The question was at which thickness of a film with (10-10) faces the minimum direct gap of GaCuO2 (P6_3/mmc) would come to 1.58 eV, with a tolerance of 0.02 eV. Calculations with r2SCAN+D3(BJ)-ATM in the unnamed code were used to answer it. Runs could be carried out only at 5.2, 7.9, 10.5 and 13.1 Å.

A first run was made at 10.5 Å. It gave 1.52 eV. The value was below the target. Since a single run gave no direction, we tried 13.1 Å next, which gave 1.48 eV. The last step went the wrong way, so the next run was made on the other side, at 7.9 Å. It gave 1.58 eV. This was within the tolerance, and the search ended there.